Finding the strain along [010] under uniaxial stress that gives Ti2GaSeS2 (C2) a target volume per atom

The question is at which strain along [010] under uniaxial stress the volume per atom of Ti2GaSeS2 (C2) reaches 16.205 Å³, within 0.010 Å³. I answered it with PET-OMAD-S calculations in UPET 0.3.1. The settings available are -1.2, 0, +1.2 and +2.4 %. No other values can be run.

The first run, at 0 %, gives 16.101 Å³. The value so far is too low. Since stretching a crystal usually gives it more volume, the next setting to try is +2.4 %, and that gives 16.299 Å³. A straight line through the last two runs reaches the target at about +1.3 %. The nearest available setting is +1.2 %, which gives 16.202 Å³. That is within the tolerance, so the search stops here.